To find which of 10 crystals that contain gallium reaches a minimum direct gap of 1.01 eV (within 0.10 eV), candidates were run one by one with PBE+D4 in CP2K. Prior to the calculations, each structure was relaxed with PBEsol.

Already available for all candidates is the mean atomic mass, shown below.

| candidate | mean atomic mass (u) |
|---|---|
| AlGaIn3As5 (Cm) | 81.6 |
| GaB2As3 (Cmc2_1) | 52.7 |
| GaIn5P6 (P3m1) | 69.1 |
| ZnAlGaO4 (Imma) | 32.3 |
| Al2Ga3As5 (R3m) | 63.8 |
| AlGaIn2N4 (P2_1) | 47.8 |
| AlGaO3 (Cm) | 28.9 |
| K2GaInCl6 (Fm-3m) | 47.5 |
| ZnGa2S4 (I-4) | 47.6 |
| AlGaIn3N5 (Cm) | 51.1 |

Among crystals that contain gallium, a higher mean atomic mass has mostly gone with a smaller minimum direct gap in earlier results, and the search uses this as a guide.

First up is AlGaO3, at 3.30 eV. With the result too high, the search moves to Al2Ga3As5, whose mean atomic mass is 63.8 u, a higher value. It yields 0.88 eV. Next, GaB2As3, picked for its lower mean atomic mass of 52.7 u because the last value was too low. It returns 1.30 eV. Search status: closed without a match. Based on the results so far and the rule guiding the search, the wanted crystal should have a mean atomic mass between 52.7 u and 63.8 u. None of the untried candidates falls in that range. The closest result was that of Al2Ga3As5, at 0.88 eV.